## Searching oxygen-doped crystals for a crystal with the change in volume per atom I need

The aim is to find, among 12 oxygen-doped crystals, a crystal whose change in volume per atom is −0.848 % to within 0.060 %. Each candidate is calculated in turn with LDA using VASP. Here are the values of distance to the site's neighbours for the candidates, all from earlier calculations:

\begin{tabular}{lrrr}
\hline
candidate & crystal structure & defect & mean distance to neighbours (Å) \\
\hline
GaIn2N3 & P3m1 & O-doped, cell of 36 atoms & 2.12 \\
Si9Ge3N16 & P1 & O-doped, cell of 28 atoms & 1.81 \\
Hf2InC & P6\_3/mmc & O-doped, cell of 32 atoms & 2.25 \\
WMoC2 & P-3m1 & O-doped, cell of 36 atoms & 2.23 \\
Al2Ga2PN3 & Pm & O-doped, cell of 32 atoms & 2.14 \\
KWN2F & P4/mmm & O-doped, cell of 30 atoms & 1.88 \\
Mg2SiSnN4 & I-4 & O-doped, cell of 32 atoms & 1.71 \\
Si3N4 & P6\_3/m & O-doped, cell of 28 atoms & 1.79 \\
Ti2CN & R-3m & O-doped, cell of 28 atoms & 2.17 \\
NbW2C2N & P3m1 & O-doped, cell of 24 atoms & 2.22 \\
BN & I-4m2 & O-doped, −2\% biaxial strain in the (001) plane, cell of 32 atoms & 1.63 \\
Ge2SiN4 & Pm & O-doped, cell of 28 atoms & 1.88 \\
\hline
\end{tabular}

For oxygen-doped crystals, earlier results show that the change in volume per atom is mostly smaller where the distance to the site's neighbours is larger, so the search follows that trend.

For the first candidate, O-doped Si3N4, the calculated change in volume per atom is 0.583 %. Being too high, this calls for a candidate with a distance to the site's neighbours that is larger. O-doped NbW2C2N, at 2.22 Å, gives 0.226 %. As the result lies above the target, the search continues with O-doped Hf2InC, where the distance to the site's neighbours is larger at 2.25 Å, and obtains −0.838 %. This is the crystal we were looking for, so the search stops here.